Target: longitudinal speed of sound of 6.6 km/s (tolerance 0.1 km/s). Candidates: 10 crystals with the fluorite structure. Method: PBE, Quantum ESPRESSO, one candidate per run.

Earlier calculations give the following mean nearest-neighbour distance for each candidate.

| candidate | mean nearest-neighbour distance (Å) |
|---|---|
| NbH2 | 1.973 |
| BaI2 | 3.617 |
| BaF2 | 2.716 |
| LiGa2 | 2.595 |
| CdF2 | 2.377 |
| CaF2 | 2.385 |
| BaBr2 | 3.367 |
| LaH2 | 2.450 |
| PbF2 | 2.597 |
| BaCl2 | 3.201 |

Earlier results for crystals with the fluorite structure show that those with a larger mean nearest-neighbour distance mostly have a lower longitudinal speed of sound. This guides the choice of candidates.

For PbF2, the first candidate, the calculation gives 3.6 km/s. The result falls short of the target. The next choice, NbH2, has a smaller mean nearest-neighbour distance of 1.973 Å and gives 6.6 km/s. The crystal sought has been found, after two runs.